What pressure gives InAuCl4 (C2/m) the lattice parameter a we want?

The question here is which pressure brings the lattice parameter a of InAuCl4 (C2/m) to 11.2048 Å, within 0.0200 Å. We answer it with PBE+D3(BJ) calculations in GPAW 26.7.0. Results can be obtained for 0, 0.5, 1 and 2 GPa and nothing in between.

We start at 0 GPa and get 11.6900 Å.

With the current value too high, we can use a simple physical fact. Pressure usually shortens the lattice parameters. Following this, the search moves to 0.5 GPa and obtains 11.5071 Å.

Drawing a straight line through the last two results puts the target near 1.33 GPa. We take 1 GPa, the closest setting on offer, and get 11.3765 Å.

The linear estimate from the last two runs is about 1.66 GPa. The nearest setting to that is 2 GPa, and the run there gives 11.1918 Å.

This is close enough to the target of 11.2048 Å, and the search stops.